A beginner's guide to choosing among crystals that contain chlorine by mean nearest-neighbour distance

We want to find, among 16 crystals that contain chlorine, a crystal with a mean nearest-neighbour distance of 1.60 Å, allowing 0.05 Å either way. The mean nearest-neighbour distance is calculated for one candidate after another with SevenNet-0 in SevenNet. The table below gives the mean atomic mass of each candidate, which we know beforehand.

\begin{tabular}{lrr}
\hline
candidate & structure & mean atomic mass (u) \\
\hline
CuAgCl2 & P3m1 & 61 \\
LiAgCl2 & Pmn2\_1 & 46 \\
K2GaAuCl6 & Fm-3m & 56 \\
TbY2ClO4 & P4/mmm & 55 \\
Ag4BrCl3 & Pm-3m & 77 \\
NaClO4 & Cmcm & 20 \\
Au4BrCl3 & P4/mmm & 122 \\
Cs3Mg3Br7Cl2 & C2/m & 73 \\
TaClO2 & P4/mmm & 62 \\
CsRbSnBr4Cl2 & I-4m2 & 81 \\
Cs2ScAgCl6 & Fm-3m & 63 \\
Fe4AsC2Cl & P-6m2 & 45 \\
LiCuCl2 & R-3m & 35 \\
Li8H6BrClO6 & Pm & 12 \\
LiAgCl2 & R-3m & 46 \\
CsTlCl3 & cubic perovskite & 89 \\
\hline
\end{tabular}

When we look at earlier results for crystals that contain chlorine, a higher mean atomic mass tends to go with a larger mean nearest-neighbour distance. That gives us a sensible way to choose.

We start with Au4BrCl3. The calculation gives 2.95 Å. Too high. The next candidate should have a lower mean atomic mass, so we take LiAgCl2 (Pmn2_1), at 46 u, and get 2.45 Å. We are above the target, so we go to Li8H6BrClO6, whose mean atomic mass of 12 u is lower. This gives 1.47 Å. A linear estimate from the last two results suggests a mean atomic mass of about 17 u. Among the crystals still left, NaClO4 is nearest, at 20 u. Its result is 1.63 Å. This is within the tolerance of the target, so this crystal is the one we were looking for.